The aim is to find the pressure at which the median optical transition energy of SrSnO3 (I4/mcm) reaches 11.302 eV, within 0.020 eV. This is determined by calculations with HSE06 in VASP. No settings other than 0, 1.5, 3 and 6 GPa are accessible in the calculations.

An initial calculation at 6 GPa resulted in 11.550 eV. A value that was too high was obtained with the first run, which used an extreme setting. Settings on one side only are left to be tried. 3 GPa was run next and yielded 11.315 eV. The target of 11.302 eV is thereby met within the tolerance, and the search was stopped.